The task is to find, among 16 films with (010) faces, one whose density of states near the Fermi level equals 0.921 states/eV per atom within 0.030 states/eV per atom. Calculations with PBE in Quantum ESPRESSO are done one candidate at a time.

Each candidate's mean nearest-neighbour distance is available from earlier calculations. These values appear in the table that follows.

\begin{tabular}{lrrr}
\hline
candidate & crystal structure & film & mean nearest-neighbour distance (Å) \\
\hline
ZrGe(010) & Pnma & 3.9 Å & 2.6903 \\
CoAuSi2(010) & Pmn2\_1 & 5.5 Å & 2.3314 \\
ZrTiNi2(010) & – & 10 Å, Ti at the surface & 2.5500 \\
Nb2WMo(010) & Cmm2 & 6.9 Å & 2.7429 \\
HfTa2NbO8(010) & Imm2 & 10.5 Å & 1.9764 \\
HfMo(010) & Cmmm & 12.3 Å & 2.7718 \\
TaVP2(010) & Imm2 & 9.9 Å & 2.4141 \\
Ta3CN2(010) & Amm2 & 18.5 Å & 2.0751 \\
Ti2Al3Cu(010) & Cm & 5.8 Å & 2.6044 \\
MoSiGe(010) & P2\_1/m & 5.1 Å & 2.5165 \\
Ti2CrN3(010) & Immm & 6.3 Å & 2.0468 \\
ZrHfSi4(010) & Amm2 & 5.5 Å & 2.5363 \\
TiNbB2(010) & Amm2 & 9.9 Å & 2.0617 \\
TaNbCN(010) & Cm & 7.5 Å & 2.1380 \\
Nb2AsP(010) & Imm2 & 5.2 Å & 2.5190 \\
ZrTi2N3(010) & Immm & 4.4 Å & 2.0958 \\
\hline
\end{tabular}

We draw on earlier results for films with (010) faces. In these, a larger mean nearest-neighbour distance usually comes with a higher density of states near the Fermi level. The search is guided accordingly.

A first calculation, for HfTa2NbO8(010), gives a density of states near the Fermi level of 0.394 states/eV per atom. The value is too low. A larger mean nearest-neighbour distance is called for, so Nb2AsP(010) comes next (2.5190 Å). The result is 0.940 states/eV per atom. This crystal meets the requirement, and the search ends.